At which pressure does the mean nearest-neighbour distance of CrW2MoO12 (Imm2) come to 1.7539 Å, to within 0.0007 Å? Calculations with PET-MAD-S 1.6 in UPET are used to answer this. Calculations are available only at the following settings: 0, 4, 8 and 16 GPa.

At 16 GPa, the initial calculation yields 1.7437 Å. So far the result is too low. It is known that pressure usually brings the atoms closer together. The search therefore moves to 8 GPa, which yields 1.7544 Å.

This value meets the target of 1.7539 Å within the tolerance, which concludes the search. By interpolation between the results, the setting for exactly 1.7539 Å is estimated at about 8.37 GPa.